The question was which of 15 crystals that contain tellurium came to a volume per atom of 27.076 Å³, within 0.200 Å³. Candidates were calculated one after the other with PBEsol+D3 in GPAW 26.7.0. Listed below is the mean atomic mass of each candidate, known in advance.

| candidate | structure | mean atomic mass (u) |
|---|---|---|
| Mg3Te2Se | I-4m2 | 67.8 |
| Zn3Te2Se | I-4m2 | 88.4 |
| BiSbTe2Se | R3m | 133.0 |
| ZnTe | P6_3mc | 96.5 |
| InTe | rock salt | 121.2 |
| ZnCdTe2 | P3m1 | 108.2 |
| InBiTeSe2 | R3m | 121.9 |
| Cd3Te2Se | I-4m2 | 111.9 |
| Hg2TeS | P-4m2 | 140.2 |
| Hg2TeS | P3m1 | 140.2 |
| Bi2Te3 | R-3m | 160.2 |
| TeO3 | R-3c | 43.9 |
| Ga2TeSe | R3m | 86.5 |
| Ga2TeSe | P-3m1 | 86.5 |
| GaInTe2 | P-3m1 | 109.9 |

Among crystals that contain tellurium, a higher mean atomic mass had mostly gone with a larger volume per atom in earlier results. The search was steered by this.

The search began with GaInTe2. Result: 31.364 Å³.

Since the value was too high, the next candidate needed a lower mean atomic mass. Ga2TeSe (R3m), at 86.5 u, was run and gave 26.453 Å³.

The last two results, joined by a straight line, placed the target near a mean atomic mass of 89.5 u. The nearest candidate left, Zn3Te2Se at 88.4 u, was run next and gave 25.200 Å³.

Zn3Te2Se went the wrong way, against the rule of thumb. The mean atomic mass evidently did not decide the result alone. Continued. Since the value was too low, the next candidate needed a higher mean atomic mass. ZnTe, at 96.5 u, was run and gave 27.004 Å³.

That matched the target of 27.076 Å³ within the tolerance, and the search among crystals stopped here.